ScInN2 (R-3m) and biaxial strain in the (0001) plane: a step-by-step search for a wanted volume per atom

In this example we want to find the biaxial strain in the (0001) plane at which the volume per atom of ScInN2 (R-3m) comes to 11.82 Å³, within 0.03 Å³. We answer this with calculations using MACE-MPA-0 in MACE. Only -2, -1, 0, +1 and +2 % are available as settings for the runs, and any answer must be chosen from among them.

At 0 %, the starting point of the search, the result is 12.17 Å³.

Since the result so far is too high and since stretching a crystal usually gives it more volume, the sensible next step is -2 %. Running it gives 11.83 Å³. The result lies within the tolerance, which means the search is finished. Reaching 11.82 Å³ took two runs.